Which of 16 crystals of space group C2/m has a bulk modulus of 257 GPa, to within 8 GPa? Calculations with PET-OMat-S in UPET 0.3.1, one candidate at a time, answer this.

The volume per atom of each candidate is already known from earlier calculations and is listed below.

| candidate | volume per atom (Å³) |
|---|---|
| La4Ga2N5 | 17.96 |
| SrAl2Ga2 | 22.08 |
| Zr2HfSn3N8 | 13.68 |
| Ti5VC6 | 9.97 |
| FeNi4Pd2 | 12.12 |
| HfTa4NbC4 | 13.18 |
| CaLaPd4Ge4 | 19.60 |
| Co2Ni4Pt3 | 12.56 |
| ZrTi2N3 | 10.51 |
| Zr2Si3Pb | 18.98 |
| Sr3Ru2S7 | 21.93 |
| CsYZn8 | 24.78 |
| Ti3Mo4 | 15.93 |
| ZrHf3N4 | 11.78 |
| TaCu | 15.39 |
| Na3InCo2O6 | 10.76 |

Previous results for crystals of space group C2/m point to a trend: a larger volume per atom mostly comes with a lower bulk modulus. The search follows this trend.

The search begins with TaCu, giving 180 GPa. This is below the target, so we move to a crystal with a smaller volume per atom, namely Na3InCo2O6 (10.76 Å³), which gives 106 GPa. Against the rule of thumb, Na3InCo2O6 ends up further from the target. The volume per atom is therefore only part of the picture, and the search continues. Since the value is too low, a crystal with a smaller volume per atom comes next. That is Ti5VC6, at 9.97 Å³, and it yields 254 GPa. This crystal is the one sought, which ends the search after three runs.